# Finding the share of Ti replaced by Sn that gives ZrTiO4 (Pmma) a target mean nearest-neighbour distance

The question addressed here is what share of Ti replaced by Sn gives ZrTiO4 (Pmma) a mean nearest-neighbour distance of 2.044 Å, to within 0.003 Å. Each step is a calculation with rigid-ion Morse, carried out in LAMMPS. The available settings are limited to 0, 25, 50, 75 and 100 %.

Run 1 is at 0 % and gives 2.006 Å. An undershoot at the very first run, which used the outermost setting, leaves a single direction open. Moving one step in that direction, to 25 %, gives 2.021 Å.

On a straight-line estimate the target falls at about 63 %, so the next run is at the nearest setting, 75 %. It gives 2.043 Å. The value is accepted, being within the tolerance, and the search ends.

The table below lists every run described above, in the order in which they were carried out.

```
share replaced (%)  mean nearest-neighbour distance (Å)
0                                                 2.006
25                                                2.021
75                                                2.043
```